# Finding the pressure that gives Ta3AlCo6Ir2 (Cm) the wanted density

I am looking for the pressure at which the density of Ta3AlCo6Ir2 (Cm) comes to 14.023 g/cm³ (within 0.030 g/cm³), using vdW-DF-C09 in SIESTA. Runs are possible only at 0, 3, 6 and 12 GPa, so the answer has to come from these settings.

I started at 12 GPa, which gives 14.459 g/cm³. The value so far was too high. Since pressure raises the density, I moved to 6 GPa, on the side this points to, and obtained 14.183 g/cm³. From a straight line through the two most recent points, the target should be near 2.5 GPa. Running at 3 GPa, the closest available setting, gives 14.039 g/cm³. With that, the target of 14.023 g/cm³ is met within the tolerance, after three runs in total.